## The lattice parameter a of AlN (P4_2/mnm) as a function of share of Al replaced by Sc: work so far

For AlN (P4_2/mnm), the task is to tune the share of Al replaced by Sc until the lattice parameter a is 5.34 Å, within 0.02 Å. Each setting is calculated with optPBE-vdW in VASP. The calculations can be done at 0, 25, 50, 75 and 100 % and at no other settings.

Our first calculation was done at 25 %. It gives 5.48 Å. Too high, and with one run we do not know in which direction to change the setting. The second run, at 75 %, gives 5.74 Å. The last step went the wrong way, so the next run is at 0 %, on the other side. It gives 5.33 Å. That result falls inside the tolerance, and the search ends after three runs.